# Dependence of the phonon-limited resistivity at 300 K of In2Au (antifluorite) on pressure

At which pressure does In2Au (antifluorite) reach a phonon-limited resistivity at 300 K of 6.09 μΩ cm, within 0.10 μΩ cm? This is determined by calculations with r2SCAN in the unnamed code. Calculations are available only at 0, 2, 4 and 8 GPa.

Run 1: 0 GPa, result 7.76 μΩ cm. The search started at an end of the setting range. That run gave a value above the target, so the remaining candidates all lie on one side of it. 2 GPa is next and gives 6.86 μΩ cm.

From the last two points, a straight line predicts the target at about 3.7 GPa. Running at 4 GPa, the nearest available value, gives 6.08 μΩ cm. This is within the tolerance, and the search ends.